The question for this entry: which of 10 crystals that contain molybdenum has a degree of spin polarisation near the Fermi level of 16.8 %, within 3.0 %? We calculate the degree of spin polarisation near the Fermi level with PBE in GPAW 26.7.0, one candidate at a time. Keep in mind that the geometries were taken from a PBEsol relaxation done beforehand.

Below is the mean atomic mass of each candidate, known before the search starts.

| candidate | structure | mean atomic mass (u) |
|---|---|---|
| K2MoCl6 | Fm-3m | 43.0 |
| Co4WMo | F-43m | 85.9 |
| CrW3MoN5 | P3m1 | 77.0 |
| Ba2CoMoO6 | P4/mmm | 52.6 |
| CuMoN2 | P6_3/mmc | 46.9 |
| MoTeO4 | Cmmm | 47.9 |
| NiMoSi | half-Heusler | 60.9 |
| FeMo | Cmme | 75.9 |
| Co2IrMo | P4/mmm | 101.5 |
| FeWMoB2 | Cmmm | 71.5 |

To pick candidates we lean on earlier results for crystals that contain molybdenum: those with a higher mean atomic mass mostly have a lower degree of spin polarisation near the Fermi level. We begin with MoTeO4 and obtain 97.2 %. Too high. The next candidate is Co4WMo, with a higher mean atomic mass of 85.9 u, and it gives 13.9 %. That is within the tolerance, so this is the crystal we were looking for.